## Finding the pressure that gives MoS2 (P6_3/mmc) the wanted band gap

Which pressure gives MoS2 (P6_3/mmc) a band gap of 1.94 eV, within 0.01 eV? Calculations with non-SCC DFTB+LJ in DFTB+ 25.1 settle this. We relax the crystal structures with PBE+D3(BJ) before these calculations. Only 0, 2, 4 and 8 GPa are available as settings for the runs.

We start at 0 GPa and get 1.86 eV. We begin at the edge of the range and get a value that is too low. This leaves one direction open, so we continue with 4 GPa and obtain 1.99 eV. A straight line through the last two points meets the target at roughly 2.5 GPa. At 2 GPa, the nearest setting, we get 1.94 eV. This lies within the tolerance, so the search stops here after three runs.